Calculations with HSE06 in the unnamed plane-wave code were used to determine at which share of Ru replaced by Cd the distance to the site's neighbours of RuO2 (rutile) comes to 2.1638 Å, within 0.0100 Å. Runs are available at 0, 6.25, 12.5 and 25 % and at no other settings, which means the setting in question can only be one of these.

The search begins at 12.5 %, where the result is 2.1953 Å. Being too high, this value calls for a second run to settle the direction, made at 0 % and giving 1.9568 Å. Because the target lies between the values found at 0 % and 12.5 %, the next setting is 6.25 %, where the result is 2.1602 Å. The result is within the tolerance of the target, which concludes the search.